Finding the number of layers that gives WTe2 (P6_3/mmc) a chosen band gap

This section looks for the number of layers at which WTe2 (P6_3/mmc) has a band gap of 0.93 eV. A deviation of 0.01 eV is allowed. The calculations use rev-vdW-DF2 in VASP. We were limited to runs at 1, 2, 3 and 4 layers.

The first calculation is at 1 layer. The result is 1.12 eV. A value above the target at the end of the range leaves only one direction open. The run with 3 layers comes next and gives 0.93 eV. This value is close enough to 0.93 eV. No further runs are needed.